## Searching among crystals that contain zinc for a chosen maximum zone-centre phonon frequency without LO shift

The question is which of 10 crystals that contain zinc has a maximum zone-centre phonon frequency without LO shift within 10 cm⁻¹ of 334 cm⁻¹. Calculations with PET-OMAD-S in UPET are made for one candidate after another. For each candidate, the mean nearest-neighbour distance is available from earlier calculations. The table that follows gives these values.

| candidate | mean nearest-neighbour distance (Å) |
|---|---|
| Zn4HgTe5 (R3m) | 2.646 |
| HfZnSb2 (R3m) | 2.688 |
| ZnGa4As4S (R3m) | 2.405 |
| Mg3ZnGe2O8 (R-3m) | 1.870 |
| Li2ZnIr (F-43m) | 2.560 |
| ZnHgSe2 (R3m) | 2.495 |
| ZnO (P6_3mc) | 1.971 |
| MgZnAg6 (P4/mmm) | 2.828 |
| Zn3HgSeS3 (P3m1) | 2.364 |
| Mg2ZnPbTe4 (Cm) | 2.738 |

The choice of candidates rests on earlier results for crystals that contain zinc. In these, the maximum zone-centre phonon frequency without LO shift is mostly lower where the mean nearest-neighbour distance is larger.

The first candidate is ZnO. Its maximum zone-centre phonon frequency without LO shift comes out as 536 cm⁻¹. The result is above the target. The next candidate, Zn3HgSeS3, has a larger mean nearest-neighbour distance of 2.364 Å and gives 328 cm⁻¹. This value is within the tolerance. The search thus ends after two runs with this crystal.